On the biaxial strain in the (110) plane required for a given strain normal to the plane of KBiF6 (P4_2/mcm)

The aim is to find the biaxial strain in the (110) plane at which the strain normal to the plane of KBiF6 (P4_2/mcm) equals 2.8 %, within a tolerance of 0.3 %. The calculations use PBEsol in VASP. The set of settings at which calculations were possible is limited to -3, -1.5, +1.5 and +3 %.

At +3 %, the initial run yields −2.9 %. The search has so far produced a value that is too low. As a crystal that is stretched in a plane usually gets thinner across it, the next run is made at −1.5 %, which returns 1.5 %. A straight line through the last two results reaches the target at about −2.8 %. The nearest available setting is −3 %, which gives 2.8 %. This meets the target: at −3 %, the value is 2.8 %.